# The density of Si3GeSn2 (Imm2) as a function of the strain along [010] under uniaxial stress

Using GPAW with PBEsol, runs at several settings were made to find the strain along [010] under uniaxial stress at which the density of Si3GeSn2 (Imm2) is 4.343 g/cm³, within 0.004 g/cm³. Only the settings -1.5, 0, +1.5 and +3 % were available for the runs.

The first run, at 0 %, gives 4.394 g/cm³. Physics gives a clear hint here: stretching a crystal usually lowers its density. With the value too high, the next setting to try was +3 %, and it produced 4.341 g/cm³. Since this result lies within the tolerance, the search was complete after two runs. If one interpolates between the runs, the value of exactly 4.343 g/cm³ would lie at about +2.89 %.